This workflow searches 12 crystals of four elements for a mean nearest-neighbour distance of 2.90 Å, accepting results within 0.03 Å. Each candidate is calculated in turn with PBE in VASP 6.6.1. The candidates, with their known values of mean atomic mass, are as follows.

| candidate | structure | mean atomic mass (u) |
|---|---|---|
| Mg5ZnSi2O10 | C2/m | 22 |
| Cs3BiSbCl9 | P3m1 | 75 |
| Y6ScInN8 | P2/m | 50 |
| CaCuSnO4 | I4mm | 41 |
| Ca2ZrHfO6 | P4/mmm | 45 |
| MgCuSeS | Pmm2 | 50 |
| LaYMnO4 | I4mm | 50 |
| Ba2CaOsO6 | Fm-3m | 60 |
| Na3LiNb4O12 | R3 | 32 |
| Hf2SiSnO8 | P-1 | 53 |
| YScAl2N4 | Cm | 30 |
| Ca2Li2SbAs | P4mm | 48 |

The search draws on a trend seen in earlier results for crystals of four elements, where a higher mean atomic mass mostly comes with a larger mean nearest-neighbour distance. The first candidate is Na3LiNb4O12, with a calculated mean nearest-neighbour distance of 1.98 Å. Since the value is too low, Cs3BiSbCl9 is tried next because of its higher mean atomic mass of 75 u. Its result is 2.89 Å. With this result inside the tolerance, the crystal sought has been found.